# Finding a target linear thermal expansion coefficient at 300 K among crystals of space group P4/mmm

The question is which of 17 crystals of space group P4/mmm has a linear thermal expansion coefficient at 300 K of 26 ×10⁻⁶/K, within 1 ×10⁻⁶/K. The linear thermal expansion coefficient at 300 K is calculated for one candidate at a time with PBEsol in Quantum ESPRESSO. The bulk modulus of each candidate, known from earlier calculations, is listed in the table below.

\begin{tabular}{lr}
\hline
candidate & bulk modulus (GPa) \\
\hline
Al2RhIr & 229.40 \\
CuIr & 263.94 \\
RuOsSi2 & 294.51 \\
K4SeS & 19.37 \\
ScZrN2 & 245.36 \\
ZrHfGe2 & 123.33 \\
Rb2IBr & 12.16 \\
LaYSe2 & 81.86 \\
Zr2CN & 253.94 \\
YScSb2 & 67.99 \\
Y2SeS & 95.12 \\
ZrAl & 110.96 \\
TiNbC2 & 296.39 \\
ZrInN2 & 200.29 \\
Na4SeS & 27.15 \\
TiAlN2 & 274.15 \\
LaYS2 & 95.70 \\
\hline
\end{tabular}

Previous calculations on crystals of space group P4/mmm mostly show a smaller linear thermal expansion coefficient at 300 K for those with a higher bulk modulus. The search was guided accordingly. The first candidate is ZrInN2, for which 10 ×10⁻⁶/K is obtained. Since the value is too low, a lower bulk modulus is looked for. Na4SeS (27.15 GPa) is chosen and gives 27 ×10⁻⁶/K. Since the result lies within the tolerance of the target, the search among the crystals is ended here, after two runs.